**Screening sheets that contain gallium for a target in-plane Young's modulus**

Which of 13 sheets that contain gallium reaches an in-plane Young's modulus of 92.47 N/m, within 0.90 N/m? Candidates are calculated one after another with PBE in GPAW.

Earlier calculations give the mean nearest-neighbour distance for each candidate:

| candidate | mean nearest-neighbour distance (Å) |
|---|---|
| GaInTe3 | 2.7420 |
| Ga6Te2SeS3 | 2.4780 |
| GaSe | 2.4790 |
| Ga6Te2Se3S | 2.4861 |
| GaInSeS | 2.5305 |
| GaTlSeS | 2.5596 |
| Ga2TeSe | 2.5260 |
| ZnGa2Se4 | 2.4503 |
| GaAgSeS | 2.4729 |
| Al5GaSe6 | 2.4686 |
| GaTe | 2.5806 |
| GaInTe2 | 2.7172 |
| GaInSe3 | 2.5267 |

The choice is guided by earlier results for sheets that contain gallium: where the mean nearest-neighbour distance is larger, the in-plane Young's modulus is mostly lower.

Starting with Ga2TeSe, the calculated in-plane Young's modulus is 58.14 N/m.

ZnGa2Se4 follows, chosen for its smaller mean nearest-neighbour distance of 2.4503 Å. Result: 92.42 N/m.

This is close enough to 92.47 N/m. The crystal sought has been found after two runs.